From a pool of 12 crystals of space group R-3 that contain oxygen, one candidate at a time is calculated with SevenNet-l3i5 in SevenNet, with the goal of finding a volume per atom of 11.77 Å³ to within 0.09 Å³. For each candidate, the mean atomic mass is available in advance and is shown below.

```
candidate  mean atomic mass (u)
La2AlGaO6                  47.1
ZnIn2SnO6                  51.0
NaLa2FeO6                  45.3
Sc3GaO6                    30.1
ZnIn2SiO6                  41.9
MgHfO3                     50.2
Li2NbSbO6                  32.5
MgSiO3                     20.1
SrHfO3                     62.8
TiZnO3                     32.2
ZnIn2GeO6                  46.4
GaInO3                     46.5
```

For crystals of space group R-3 that contain oxygen, earlier data suggest that the volume per atom is mostly larger where the mean atomic mass is higher, which is used to direct the search.

The first candidate, La2AlGaO6, gives a volume per atom of 11.64 Å³. As this falls short of the target, a crystal with a higher mean atomic mass is chosen next: MgHfO3, with 50.2 u, which gives 11.73 Å³. This crystal thus satisfies the target, and the search ends after two runs in total.